The minimum direct gap was to come to 1.124 eV, within 0.030 eV, for one of 10 sheets that contain selenium. The candidates were calculated singly with PBEsol in Quantum ESPRESSO.

The table below lists the mean nearest-neighbour distance of each candidate, taken from earlier calculations.

| candidate | mean nearest-neighbour distance (Å) |
|---|---|
| Bi2Se3 | 2.89 |
| GaIn2Se3 | 2.55 |
| GaIn3Se4 | 2.57 |
| WMoSe3S | 2.46 |
| ZrHfTiSe6 | 2.59 |
| W2MoSe6 | 2.52 |
| Sn4Se3S5 | 2.60 |
| InBiTeSe2 | 2.83 |
| WMoTeSe3 | 2.55 |
| Pt2Se3S | 2.44 |

The choice was guided by earlier results for sheets that contain selenium, in which a larger mean nearest-neighbour distance mostly went with a smaller minimum direct gap. The search began with GaIn3Se4, which gave 1.730 eV. Being too high, the result pointed to a larger mean nearest-neighbour distance. InBiTeSe2 (2.83 Å) was calculated next and gave 1.104 eV. This was the crystal that was sought, and the search stopped after two runs.